### Finding the biaxial strain in the (001) plane that gives TaC (rock salt) a chosen volume per atom

We look for the biaxial strain in the (001) plane that brings the volume per atom of TaC (rock salt) to 11.16 Å³, within 0.01 Å³, using SevenNet-l3i5 calculations in SevenNet. Only the settings -0.5, 0, +0.5 and +1 % are available for runs.

The search starts at 0 %, which gives 11.25 Å³.

The result so far is too high. As stretching a crystal usually gives it more volume, the search moves to −0.5 %, which yields 11.16 Å³. That is within the tolerance. The search stops here, after two runs.